## A target minimum direct gap among films that contain silicon

Which of 15 films that contain silicon has a minimum direct gap of 3.31 eV? A deviation of up to 0.20 eV is accepted. The minimum direct gap is computed with LDA in CP2K, for one crystal after another.

For each candidate, the mean nearest-neighbour distance is already known from earlier calculations. The table shows these values.

| candidate | crystal structure | film | mean nearest-neighbour distance (Å) |
|---|---|---|---|
| ZrSiO4(001) | – | 8 Å, O at the surface | 1.727 |
| Si3N4(0001) | P6_3/m | 7.3 Å | 1.666 |
| SiGe2Pb(11-20) | P3m1 | 8.3 Å | 2.430 |
| SnSiO4(100) | Pmn2_1 | 7.4 Å | 1.804 |
| CdSiN2(010) | Pna2_1 | 6.7 Å | 1.804 |
| SiO2(100) | rutile | 8.5 Å | 1.723 |
| Si15P2N18(0001) | – | 7 Å, P at the surface | 1.701 |
| Si3S2O4(100) | – | 8 Å, S at the surface | 1.715 |
| Si15Sb2N18(0001) | – | 7 Å, Sb at the surface | 1.789 |
| TiSiO4(100) | Cmmm | 15.7 Å | 1.779 |
| Zr3Si3Se4O8(001) | – | 8 Å, Se at the surface | 1.865 |
| Si3Se2O4(100) | – | 8 Å, Se at the surface | 1.743 |
| Si3Ge2C(11-20) | P3m1 | 3.6 Å | 2.049 |
| SiGeO4(100) | P-42_1m | 6.5 Å | 1.748 |
| Si15As2N18(0001) | – | 7 Å, As at the surface | 1.784 |

Earlier results cover films that contain silicon. They show that a larger mean nearest-neighbour distance mostly comes with a smaller minimum direct gap. The workflow uses this to pick candidates.

Si3Se2O4(100) is calculated first. It gives 3.87 eV. The target is lower than this result. The next choice is SnSiO4(100), whose mean nearest-neighbour distance is larger, at 1.804 Å. It gives 0.54 eV. A linear estimate from the last two results points to a mean nearest-neighbour distance of about 1.753 Å. The closest remaining candidate is SiGeO4(100), with 1.748 Å. Its result is 3.24 eV. This is the crystal the search was looking for. It was found after three runs.